## Finding a target ionisation energy among films that contain magnesium

In this part I wanted to find out which of 13 films that contain magnesium has an ionisation energy of 5.3 eV, within 0.2 eV. I calculated the ionisation energy for one candidate at a time with TASK in VASP 6.6.1. The crystal structures used here had already been relaxed with HSE06.

From earlier calculations, I already knew the band gap of each candidate. These values are listed here:

```
candidate         crystal structure    film  band gap (eV)
MgSnPbSe3(11-20)               P3m1   4.1 Å          3.119
Mg3N2(10-10)               P6_3/mmc   9.0 Å          1.378
MgNiO3(0001)                    R-3  13.5 Å          1.224
MgSn2Pb2Se5(010)               Imm2  12.0 Å          1.562
MgZn2P2(11-20)                P-3m1   5.9 Å          1.577
BaMg2As2(11-20)               P-3m1  13.4 Å          2.446
MgTe(11-20)               NiAs type   6.3 Å          2.764
MgS(11-20)                 wurtzite  10.1 Å          5.832
MgGeO3(10-11)                   R-3   8.2 Å          4.380
MgSiO3(110)                    Cmcm  10.3 Å          5.585
Mg2CdSe3(010)                    Cc  19.0 Å          3.726
Sr2MgSb2(110)                Cmc2_1   9.2 Å          1.842
SrMg2As2(11-20)               P-3m1  17.6 Å          2.638
```

Earlier results for films that contain magnesium show that those with a larger band gap mostly have a higher ionisation energy. I used this to guide my choice.

My first calculation was for SrMg2As2(11-20), with a result of 4.3 eV.

The value was too low. I therefore picked Mg2CdSe3(010), with a larger band gap of 3.726 eV, and got 6.5 eV.

I drew a straight line through my last two results, which reaches the target at a band gap of roughly 3.133 eV. I therefore chose MgSnPbSe3(11-20), whose band gap is 3.119 eV, and got 5.2 eV.

This crystal matches the target of 5.3 eV within the tolerance, which ended my search.